The question is which share of Se replaced by S gives NbSe2Br2 (C2/m) a formation energy of -0.889 eV/atom, allowing 0.008 eV/atom. It is settled by PBE+D3(BJ) calculations in the unnamed code. Of all possible settings, only 0, 25, 50, 75 and 100 % are covered by calculations.

Starting at 100 % yields -1.041 eV/atom. Too low a value at the very first setting, which lies at one end of the range, leaves settings on one side only. Of these, 50 % is tried next and gives -0.952 eV/atom.

On a straight line through the previous two results the target falls at about 15 %. Running at 25 %, the nearest setting, gives -0.909 eV/atom. Moving further in the same direction, to 0 %, gives -0.871 eV/atom. The search ends without a match. The target of -0.889 eV/atom falls between the results for 0 % and 25 %, two neighbouring settings, and neither is within the tolerance. 0 % is closer, with -0.871 eV/atom, and a straight line between the results meets the target at about 12 %.